To find which of 13 crystals of space group P4/mmm comes within 6.00 GPa of a bulk modulus of 118.00 GPa, I ran MACE-MPA-0+D3(BJ) in MACE for one candidate at a time. The mean nearest-neighbour distance for each candidate, from earlier calculations:

| candidate | mean nearest-neighbour distance (Å) |
|---|---|
| Ba2YBiO6 | 2.3089 |
| CuAgCl2 | 2.6541 |
| Sr6SnPbO2 | 2.7643 |
| BaSrSO | 2.8637 |
| NaAgCl2 | 2.7691 |
| Ba2HfTiO6 | 2.1902 |
| LiAgCl2 | 2.6838 |
| BaSr2Hf3O9 | 2.2322 |
| LaScAl2O6 | 1.9851 |
| NaLaZr2O6 | 2.2278 |
| BaSrHfTiO6 | 2.1629 |
| Ce3ZrO8 | 2.3058 |
| BaTiSO2 | 2.2832 |

For crystals of space group P4/mmm, earlier results show a lower bulk modulus mostly in those with a larger mean nearest-neighbour distance. The search follows this.

1. I started with Ba2HfTiO6. Its bulk modulus comes out as 169.73 GPa.
2. That is too high, so the next candidate has a larger mean nearest-neighbour distance: Ba2YBiO6, at 2.3089 Å. It gives 112.38 GPa.

This is the crystal in question. The search is finished after two runs.